Setting the maximum zone-centre phonon frequency without LO shift of Ti2SiGe (P2/m) by biaxial strain in the (001) plane

At which biaxial strain in the (001) plane does the maximum zone-centre phonon frequency without LO shift of Ti2SiGe (P2/m) come to 366.7 cm⁻¹, within 2.0 cm⁻¹? Calculations with PBEsol in the unnamed plane-wave code answer this. Calculations can be carried out for -1.5, 0, +1.5 and +3 % only, and at no other setting.

The search starts at 0 %, which gives 353.1 cm⁻¹. Too low. To establish the direction, the next run is at +1.5 %, which gives 338.2 cm⁻¹.

A straight line through the last two runs reaches the target at about -1.4 %. The nearest available setting is -1.5 %, which gives 366.1 cm⁻¹. The target of 366.7 cm⁻¹ is met within tolerance, and the search stops here.